Matching a set mean nearest-neighbour distance within a group of crystals of space group C222 that contain oxygen

Goal: a mean nearest-neighbour distance of 2.07 Å ± 0.01 Å among 13 crystals of space group C222 that contain oxygen. Candidates are calculated one by one (MACE-MPA-0, MACE 0.3.16). Already available for all candidates is the mean atomic mass:

```
candidate,mean atomic mass (u)
ZrHf2SiO8,50.4
Ti2NbO6,31.6
ZrHf2O6,60.5
Hf3WO8,70.6
Ti3GeO8,28.7
ZrGe2SnO8,40.3
ZrHf2TiO8,52.0
Hf2TiGeO8,50.5
ZrC2O6,23.5
HfNb2O6,51.1
HfVGe2O8,41.9
Hf2SnO6,63.5
HfTi2SiO8,35.9
```

In earlier results for crystals of space group C222 that contain oxygen, mean atomic masses and mean nearest-neighbour distances mostly rise together, a higher mean atomic mass going with a larger mean nearest-neighbour distance. This guides the choice.

The first run, for ZrHf2O6, gives 1.96 Å.

Too low, hence Hf3WO8, with mean atomic mass 70.6 u, which is higher. It gives 2.07 Å.

The result meets 2.07 Å within the tolerance, and this crystal is the one looked for.